To find which of 13 crystals that contain carbon has a minimum direct gap of 0.4 eV within 0.1 eV, I calculated the minimum direct gap for one candidate at a time with PBEsol in FLEUR. Before these calculations, the structures had been relaxed with a different method, PBE.

The table below gives the known mean atomic mass of each candidate.

| candidate | mean atomic mass (u) |
|---|---|
| CaSc2CO2 (I4/mmm) | 29 |
| SiPbC2 (R3m) | 65 |
| SiPbC2 (P6_3mc) | 65 |
| BC2N (Pmm2) | 12 |
| SiC (zinc blende) | 20 |
| SiPbC2 (P3m1) | 65 |
| Si5GeC4 (I-4) | 26 |
| SnC (wurtzite) | 65 |
| SiC3 (P-4m2) | 16 |
| MgZrSeC (P3m1) | 52 |
| TiSiC2 (P3m1) | 25 |
| NbTlC2 (P6_3mc) | 80 |
| SiC7 (P-43m) | 14 |

A rule of thumb from earlier work on crystals that contain carbon: where the mean atomic mass is higher, the minimum direct gap is mostly smaller. This guides the choice here.

First up is TiSiC2, with a minimum direct gap of 0.9 eV. That is too high, so the next candidate should have a higher mean atomic mass: CaSc2CO2, with 29 u. It gives 0.6 eV. We are above the target, so I chose SiPbC2 (R3m), which has a higher mean atomic mass (65 u). The calculation gives 0.7 eV. That goes against the rule of thumb: SiPbC2 (R3m) is further from the target, so the mean atomic mass alone doesn't decide it. We are above the target, so I chose NbTlC2, which has a higher mean atomic mass (80 u). The calculation gives 0.4 eV. So this crystal is the one, found after four runs.